## Exercise: the formation energy of TiO2 (P6_222) as a function of the share of Ti replaced by Ge

The task in this exercise is to find the share of Ti replaced by Ge that brings the formation energy of TiO2 (P6_222) to -2.989 eV/atom, to within 0.100 eV/atom, using vdW-DF-cx as implemented in SIESTA 5.4.2. Calculations are available only at the following settings: 0, 33.3, 66.7 and 100 %.

At 0 %, the first result is -3.212 eV/atom.

Here the first result is too low, and it came from an extreme setting. That leaves settings on one side only. Taking 33.3 % next, we obtain -2.684 eV/atom. Since 0 % and 33.3 % are neighbours and their results straddle -2.989 eV/atom without either falling within the tolerance, no available setting fits. The best we can do is 0 %, at -3.212 eV/atom. Drawing a straight line between the two results, the target is reached at about 14 %.